## Determination of the pressure yielding a specified lattice parameter c for SnPbSeS (R3m)

A lattice parameter c of 20.40 Å, within 0.02 Å, was sought for SnPbSeS (R3m) by varying the pressure. All runs were performed with r2SCAN in VASP. Calculations can be performed only at the following settings: 0, 1, 2 and 3 GPa.

Initially, a value of 20.72 Å was obtained at 0 GPa. Because pressure usually shortens the lattice parameters, a value that is too high indicates on which side the next setting should lie. Accordingly, 2 GPa was tried, with a result of 20.49 Å.

A straight line through the last two runs reaches the target at about 2.8 GPa. The nearest available setting, 3 GPa, gave 20.39 Å. As this falls within the tolerance, no further settings were examined.